The aim here is to find the strain along [001] under uniaxial stress that gives MgO (rock salt) a transverse strain of -0.177 %, within 0.040 %. I ran the calculations with rev-vdW-DF2 in CP2K 2026.2. The settings are limited to -1.6, -0.8, +0.8 and +1.6 %, so any run has to use one of them.

The first run, at -0.8 %, gave 0.191 %. The current value is too high. A crystal that is stretched in one direction usually shrinks across it, so I chose +1.6 % as the next setting. It gave -0.359 %. A straight line through the last two runs reaches the target at about +0.81 %. The nearest setting available is +0.8 %, and it gave -0.182 %. Since this lies within the tolerance, no further runs were needed. The search took three runs in total.